### Which of the films that contain gallium has the wanted electron affinity

Which of 10 films that contain gallium has an electron affinity of 3.11 eV, within 0.03 eV? We calculate the electron affinity with HSE06@PBE in GPAW, one candidate at a time. Before these calculations, the crystal structures were relaxed with r2SCAN.

The table below lists the band gap of every candidate, taken from earlier calculations.

| candidate | crystal structure | film | band gap (eV) |
|---|---|---|---|
| GaAs(110) | zinc blende | 14.3 Å | 1.37 |
| Al2GaSb3(010) | Imm2 | 19.6 Å | 1.16 |
| GaInO3(11-20) | R3c | 7.9 Å | 2.83 |
| AlGa2N3(100) | Imm2 | 7.9 Å | 3.05 |
| Ga5As4P(100) | Imm2 | 4.0 Å | 2.34 |
| Al2Ga2AsP3(010) | Cm | 9.8 Å | 1.64 |
| Ga2InAsP2(010) | Cm | 8.0 Å | 1.90 |
| GaAlN2(010) | Cm | 7.9 Å | 3.47 |
| AlGaInP3(010) | Cm | 3.9 Å | 2.78 |
| Ga6As5P(010) | Cm | 11.9 Å | 1.55 |

To choose among the candidates, the search uses what earlier results show for films that contain gallium, namely that a larger band gap mostly comes with a smaller electron affinity.

1. We begin with Ga6As5P(010) and obtain 3.75 eV.
2. Since the value is too high, we choose Ga5As4P(100), with a larger band gap of 2.34 eV. The calculation gives 3.38 eV.
3. A linear estimate from the last two results points to a band gap near 2.92 eV. The closest remaining candidate is GaInO3(11-20) (2.83 eV), which yields 5.26 eV.
4. The value for GaInO3(11-20) moves the wrong way. Clearly the band gap is not all that counts. A larger band gap should bring the value down, so we try GaAlN2(010) (3.47 eV) and find 3.10 eV.

This value meets the target of 3.11 eV, so the search has found its crystal.